### Finding the pressure that gives Ir (fcc) a target Fermi velocity

Using Quantum ESPRESSO with PBE, we search for the pressure at which Ir (fcc) has a Fermi velocity of 7.60 ×10⁵ m/s, to within 0.01 ×10⁵ m/s. Runs can be done at 0, 1.5, 3 and 4.5 GPa, but not at any setting in between or beyond.

We start at 0 GPa and get 7.54 ×10⁵ m/s. The first run used the setting at one end of the range, and its value came out too low. That leaves only settings on one side, so the next run uses 3 GPa. It gives 7.64 ×10⁵ m/s.

From a straight line through the two latest results, the target should be reached at about 1.8 GPa. Running at 1.5 GPa, the nearest option, gives 7.59 ×10⁵ m/s. That meets the target of 7.60 ×10⁵ m/s. The search is complete after three runs.